This section searches 10 crystals that contain indium for a minimum direct gap of 1.086 eV, with a tolerance of 0.050 eV. The calculations use RPBE in GPAW 26.7.0 and proceed candidate by candidate. The table below lists the mean atomic masses of the candidates, which are already known.

```
candidate,structure,mean atomic mass (u)
AlGaIn2O6,P-6m2,42
GaInN2,R-3m,53
AlInAsP,P3m1,62
InP,wurtzite,73
Al5InP6,P3m1,36
Al2InAs3,P3m1,66
InAlN2,P3m1,42
AlIn3N4,P-43m,53
Al2InSbAs2,I-4m2,73
YInN2,R-3m,58
```

Among crystals that contain indium, a higher mean atomic mass has in earlier results mostly gone together with a smaller minimum direct gap. The search draws on this tendency. A first calculation for Al2InSbAs2 gives a minimum direct gap of 0.515 eV. The next candidate, AlInAsP, has a lower mean atomic mass of 62 u, since the last result was too low. It gives 1.026 eV. A straight line through the last two results puts the target at a mean atomic mass of about 61 u. Among the remaining candidates, YInN2 comes nearest with 58 u, and it gives 1.649 eV. The search ends without a match. On the results so far and the rule that guided the search, the wanted crystal should have a mean atomic mass between 58 u and 62 u. None of the untried candidates lies in that range. The closest result was that of AlInAsP, at 1.026 eV.